We look for the share of Sn replaced by Si that gives Ge11Sn5 (Pm) a mean nearest-neighbour distance of 2.5124 Å, within 0.0020 Å, using GFN1-xTB calculations in tblite. You may choose from 0, 40, 60 and 80 %, and no other settings are possible.

We start at 80 % and obtain 2.4668 Å.

Since the starting setting was an extreme one and its result came out too low, the search can only move in one direction. Trying 40 % gives 2.4877 Å.

Continuing in the same direction, a run at 0 % yields 2.5138 Å.

Since this is within the tolerance, no further runs are needed. In total the search took three runs.